# Selection by mean nearest-neighbour distance within a set of crystals that contain selenium

The aim was to find, among 11 crystals that contain selenium, a crystal whose mean nearest-neighbour distance equals 2.320 Å to within 0.010 Å. Each candidate was calculated in turn using HSE06 in the unnamed plane-wave code. The following table gives the known mean atomic mass of each candidate.

```
candidate         mean atomic mass (u)
ZnBeTeSe (P1)                     70.2
Sn2SeS3 (R-3m)                    68.8
PdSe2 (Pa-3)                      88.1
InAgSe2 (I-42d)                   95.2
RuSe2 (rutile)                    86.3
ZnHg3Se4 (Cm)                    122.9
ZnSe (wurtzite)                   72.2
Y2SeO2 (I4/mmm)                   57.8
Ge3Se5O (P1)                      69.9
CdCu2SnSe3S (Cm)                  78.4
Ga2Cu2SeS3 (C2)                   55.2
```

Earlier data for crystals that contain selenium suggest that the mean atomic mass and the mean nearest-neighbour distance vary together: where the mean atomic mass is higher, the mean nearest-neighbour distance is mostly larger as well. The choice of candidates followed this pattern.

1. ZnSe was calculated first, with a mean nearest-neighbour distance of 2.468 Å.
2. With the result above the target, the search moved to Ga2Cu2SeS3, whose mean atomic mass is lower at 55.2 u, and obtained 2.317 Å.

This crystal thus satisfies the target of 2.320 Å and concludes the search.